### Matching a target mean nearest-neighbour distance of AlFeRe2 (Pmmm) through adjustment of the biaxial strain in the (001) plane

This section seeks the biaxial strain in the (001) plane for which AlFeRe2 (Pmmm) attains a mean nearest-neighbour distance of 2.5759 Å, allowing a deviation of 0.0030 Å. The mean nearest-neighbour distance is calculated with PBEsol using GPAW 26.7.0. Runs were possible at -2.25, -1.5, -0.75 and 0 % only, and the discussion below is confined to these settings.

The search begins at 0 %, where the result is 2.5218 Å.
With the initial run placed at the end of the range and its result lying below the target, every remaining candidate setting lies on a single side. Of these, −1.5 % is taken next, and it gives 2.5607 Å.
Linear estimation from the two latest runs suggests a setting of about −2.09 %. The nearest available choice, −2.25 %, is calculated next and yields 2.5760 Å.
The deviation from the target is within the tolerance. The search is accordingly complete after three runs.